The aim is to find the pressure that brings the density of CoCu2Sn (Heusler) to 9.4 g/cm³, within 0.1 g/cm³. We answer this with r2SCAN in GPAW. The available settings are limited to 0, 2, 4 and 8 GPa.

The first run, at 0 GPa, gives 9.0 g/cm³. The current value is too low. Since pressure raises the density, the next run uses 4 GPa and gives 9.2 g/cm³. From a straight line through the two most recent runs, the target lies at roughly 8.0 GPa. At 8 GPa, the closest available setting, we find 9.5 g/cm³. This lies within the tolerance of the target, and the search ends here.